The task: find the pressure at which CsPb2Cl5 (I4/mcm) has a lattice parameter a of 7.952 Å, give or take 0.008 Å. Each trial is a SevenNet-0+D3(BJ) calculation run in SevenNet. Keep in mind that results can be obtained for 0, 1, 2 and 3 GPa only, so those are the settings we can check.

The first run, at 0 GPa, gives 8.105 Å. With the result too high, we use a piece of physics: pressure usually shortens the lattice parameters. That puts the next setting at 2 GPa, and the calculation gives 7.985 Å. The last two runs define a straight line that meets the target at around 2.6 GPa. At 3 GPa, the closest setting, we get 7.951 Å. The result falls within the tolerance, so the search is finished after three runs.